# Setting the film height of NiCl2 (single layer) by adjusting the biaxial strain in its plane

Problem: find the biaxial strain in its plane for which the film height of NiCl2 (single layer) is 2.514 Å, within 0.005 Å. Method: calculations with PBEsol, carried out in GPAW 26.7.0. Only the settings -1.2, 0, +1.2 and +2.4 % are available for the runs, so the answer has to be one of these.

The first run, at 0 %, gives 2.581 Å.

The first result exceeds the target. A second point is needed to see the direction, so we calculate at +2.4 % and get 2.514 Å. This is within the tolerance of the target, so the search ends here.